The target here is a density of 9.96 g/cm³ for RuO2 (rutile), accepted within 0.20 g/cm³. Runs at different values of the share of Ru replaced by Ir are calculated with r2SCAN in the unnamed code until one meets it. The set of settings for which runs can be carried out is fixed to 0, 25, 50, 75 and 100 %.

Starting at 100 %, the calculation returns 11.70 g/cm³. Because the first run was made at an extreme setting and came out too high, every remaining choice lies on one side of it. The workflow therefore moves to 50 %, and this run returns 9.42 g/cm³. Since the results at 50 % and 100 % lie on either side of the target, the next run is placed between them, at 75 %. It gives 10.56 g/cm³. Since 50 % and 75 % are neighbours among the available settings and their results bracket 9.96 g/cm³ without either being within the tolerance, no setting satisfies the search. The best available is 50 %, at 9.42 g/cm³. Linear interpolation gives about 62 % for the target.